In this example we search 11 crystals of space group P-43m for a maximum zone-centre phonon frequency without LO shift of 547.2 cm⁻¹, allowing 10.0 cm⁻¹, and we calculate the maximum zone-centre phonon frequency without LO shift of one candidate at a time with PBEsol in GPAW.

Each candidate's mean nearest-neighbour distance is already available from earlier calculations, and the table below sets these values out.

| candidate | mean nearest-neighbour distance (Å) |
|---|---|
| Zr3HfS8 | 2.5230 |
| Al3SbAs4 | 2.5080 |
| Tl4SnS4 | 2.7413 |
| Ge7C | 2.2285 |
| VCu3S4 | 2.2348 |
| Rb4SnS4 | 2.8158 |
| SiGe7 | 2.4335 |
| TiInF4 | 1.9723 |
| Hg4TeSe3 | 2.6905 |
| Mn4Se3S | 2.4379 |
| NbCu3O4 | 1.9820 |

Since earlier results for crystals of space group P-43m mostly pair a larger mean nearest-neighbour distance with a lower maximum zone-centre phonon frequency without LO shift, we can use the mean nearest-neighbour distance to steer the search among these candidates.

1. The first candidate is Rb4SnS4, and the calculation gives a maximum zone-centre phonon frequency without LO shift of 325.9 cm⁻¹.
2. As the last result is too low, we pick Mn4Se3S, whose mean nearest-neighbour distance of 2.4379 Å is smaller, and find 285.3 cm⁻¹.
3. The rule of thumb fails for Mn4Se3S, whose result lies further from the target, and this reminds us that the mean nearest-neighbour distance is not the only influence. We carry on with the search. Since the value is too low, the search turns to a smaller mean nearest-neighbour distance, choosing TiInF4 (1.9723 Å). It gives 551.9 cm⁻¹.

This crystal thus meets the target of 547.2 cm⁻¹ within the tolerance, and the search is complete after three runs.